Worked exercise: searching films with (001) faces that contain tungsten for a given density of states near the Fermi level

Among 12 films with (001) faces that contain tungsten, one with a density of states near the Fermi level of 0.789 states/eV per atom, within 0.040 states/eV per atom, is to be found. Candidates are calculated one by one with PBEsol in the unnamed plane-wave code.

Before the search, we gather the mean nearest-neighbour distance of each candidate from earlier calculations into a table.

```
candidate    crystal structure                     film  mean nearest-neighbour distance (Å)
TiW(001)                P2_1/m                    5.1 Å                               2.5247
AlWO4(001)              P2_1/c                   10.0 Å                               1.8599
WMo2(001)                 Cmcm                    8.9 Å                               2.6528
WMoC(001)             P2_12_12                   18.1 Å                               2.0782
Rh2WO6(001)           P4_2/mnm                   18.0 Å                               1.9258
WO2(001)                rutile                    9.3 Å                               1.9497
WSi2(001)                    –   8 Å, Si at the surface                               2.5466
AlW2(001)                 Fmmm                   13.1 Å                               2.6494
TaNbW(001)                   –  10 Å, Ta at the surface                               2.7192
Ti2WO5(001)                  –   10 Å, W at the surface                               1.8805
NbWSi(001)                   –  10 Å, Si at the surface                               2.6095
V4W3(001)               I4/mmm                   10.6 Å                               2.5583
```

Among films with (001) faces that contain tungsten, a larger mean nearest-neighbour distance mostly goes with a higher density of states near the Fermi level, according to earlier results. This helps us choose the next candidate. The first candidate is NbWSi(001), and its density of states near the Fermi level comes out as 0.662 states/eV per atom. This is too low, so we turn to a crystal with a larger mean nearest-neighbour distance: TaNbW(001), with 2.7192 Å. It gives 1.073 states/eV per atom. Drawing a straight line through the last two points, we expect the target near a mean nearest-neighbour distance of 2.6434 Å. The closest remaining candidate is AlW2(001), at 2.6494 Å, which yields 0.834 states/eV per atom. The last step is to compare the remaining candidates with the range the search now calls for. By the search rule and the results so far, a mean nearest-neighbour distance between 2.6095 Å and 2.6494 Å is needed to reach 0.789 states/eV per atom. None of the untried candidates has one. With three runs made in total, the search ends, and the closest result belongs to AlW2(001), with 0.834 states/eV per atom.